This search examines 8 films that contain barium for an ionisation energy of 9.189 eV, with a tolerance of 0.080 eV. Each candidate is calculated individually with PBE, using ABINIT. For each candidate, the band gap is available from earlier calculations. The values are as follows.

```
candidate        crystal structure    film  band gap (eV)
BaSnF6(11-20)                  R-3  11.4 Å            5.0
BaTe(110)                rock salt  10.0 Å            1.6
BaCeO2F2(11-20)                R3m   4.1 Å            2.1
BaS(001)                 rock salt   9.6 Å            2.2
BaHCl(100)                  P4/nmm   6.6 Å            3.2
Ba2Te3(110)                 I4_1md   9.4 Å            1.0
BaSrO2(110)                 P4/mmm   8.2 Å            1.8
Ba2Sn(010)                    Pnma  11.4 Å            0.2
```

In earlier results for films that contain barium, the crystals with a larger band gap mostly also have a higher ionisation energy. The search makes use of this.

The first candidate is BaTe(110), with a calculated ionisation energy of 4.065 eV.

Since the result is too low, the search moves to a larger band gap. The candidate BaSnF6(11-20), whose band gap is 5.0 eV, gives 9.198 eV.

This crystal therefore meets the target of 9.189 eV, and the search concludes after two runs.